Finding the strain along [0001] under uniaxial stress at which Zn5SeS4 (R3m) reaches a given transverse strain

To find the strain along [0001] under uniaxial stress that gives Zn5SeS4 (R3m) a transverse strain of -0.26 % within 0.05 %, I ran PBEsol calculations in VASP. We can only run the calculations at -2, -1, +1 and +2 %.

The first run, at -2 %, gives 0.52 %.

The value so far is too high. Since a crystal that is stretched in one direction usually shrinks across it, the next run was +1 %, which gave -0.25 %.

This lies within the tolerance of the target, which ends the search.